The biaxial strain in the (11-20) plane required for LuYO3 (P3m1) to have a density of 7.84 g/cm³, within a tolerance of 0.02 g/cm³, is found through a series of PBE calculations in VASP. Calculations are available only at the settings -2, -1, 0, +1 and +2 %.

Starting at -1 %, the calculation returns 7.91 g/cm³. It is known that stretching a crystal usually lowers its density. As the result so far is too high, the search moves to 0 %, where the value is 7.83 g/cm³. The result therefore matches the target of 7.84 g/cm³ within the tolerance, and no further runs are needed. Between the calculated points, the exact target of 7.84 g/cm³ corresponds to roughly -0.12 %.